# TaNbO5 (P2/m): adjusting strain along [010] under uniaxial stress to obtain a required minimum direct gap

This brief records a search for the strain along [010] under uniaxial stress that brings the minimum direct gap of TaNbO5 (P2/m) to 2.744 eV, to within 0.006 eV, using PBEsol as implemented in Quantum ESPRESSO. Calculations are available only at the following settings: -2.25, -1.5, -0.75 and 0 %.

A first calculation is made at -2.25 %, with the result 2.822 eV.

An extreme setting was used for the first run, and the resulting value exceeded the target. The remaining settings all lie on one side of it. Of these, -0.75 % came next and gave 2.740 eV.

With this result inside the tolerance, the search stops.